Calculations with r2SCAN in VASP are used to determine the biaxial strain in the (100) plane at which the in-plane stress of Hf6CN3 (Pm) equals -8.02 GPa, within 0.80 GPa. Runs can be performed at -1.5, -0.75, +0.75 and +1.5 %, and at no other setting.

At +0.75 %, the first run yields 3.69 GPa.
It is known that more stretching needs more tensile stress. As the value was too high, the search moved to -1.5 %, and the result was -8.27 GPa.
The deviation from the target is within the tolerance. The search therefore ends.
Between the runs, the interpolated setting for exactly -8.02 GPa is about -1.453 %.